## A target Young's modulus among crystals of space group Cm

The aim is to find, among 11 crystals of space group Cm, one with a Young's modulus of 195.32 GPa, within 10.00 GPa. Candidates are calculated one by one with PET-OMAD-S in UPET. Earlier calculations give the mean nearest-neighbour distance of each candidate:

```
candidate     mean nearest-neighbour distance (Å)
In7Sb4As3                                    2.70
In4AsP3                                      2.55
Si3Ge3Pb2                                    2.46
WSiSn                                        2.66
Si4Ge2SnC3                                   2.01
GaIn4As5                                     2.57
Si4SnC5                                      1.91
Sc4AlInSb6                                   2.76
MgHgS2                                       2.48
AlGa2InSbAs3                                 2.49
AlGa2InAs2N2                                 2.11
```

In earlier results for crystals of space group Cm, mean nearest-neighbour distance and Young's modulus mostly move in opposite directions. A candidate with a larger mean nearest-neighbour distance is therefore expected to have a lower Young's modulus. The search starts with In7Sb4As3, which gives 53.12 GPa. The last result is too low. A smaller mean nearest-neighbour distance points to Si3Ge3Pb2 (2.46 Å), which gives 71.82 GPa. Below the target. AlGa2InAs2N2 has a smaller mean nearest-neighbour distance, 2.11 Å, and gives 120.17 GPa. Since the value is too low, Si4SnC5 is tried next for its smaller mean nearest-neighbour distance of 1.91 Å. It gives 345.24 GPa. Linear estimate: a mean nearest-neighbour distance of about 2.04 Å. Nearest remaining candidate: Si4Ge2SnC3, at 2.01 Å. Result: 189.28 GPa. This crystal meets the target of 195.32 GPa, and the search ends after five runs.